**Setting the lattice parameter c of Si2C3 (R3m) by varying the pressure**

We determine the pressure at which Si2C3 (R3m) has a lattice parameter c of 40.79 Å. The tolerance is 0.03 Å. Calculations use r2SCAN as implemented in VASP. Calculations are available only at 0, 3, 6, 9 and 12 GPa.

The initial setting is 0 GPa. It yields 40.95 Å. The result to date is too high. The next step follows from the fact that pressure usually shortens the lattice parameters. Setting 6 GPa gives 40.61 Å. A linear estimate from the last two runs points to about 2.8 GPa. We run the closest available setting, 3 GPa. This yields 40.77 Å. With this result inside the tolerance, the search stops.